Using PBEsol in GPAW, we searched for the strain along [001] under uniaxial stress at which Fe2MoB4 (Immm) has a density of 7.291 g/cm³, within 0.005 g/cm³. Only -1.5, -0.75, 0, +0.75 and +1.5 % are available as settings for the runs.

Starting at 0 %, we obtain 7.316 g/cm³. The current result is too high. Because stretching a crystal usually lowers its density, the search moved to +1.5 %, which gave 7.265 g/cm³.

From a straight line through the last two results, the target lies at about +0.74 %. At +0.75 %, the closest setting, the value is 7.290 g/cm³. This is within the tolerance, and the search ends.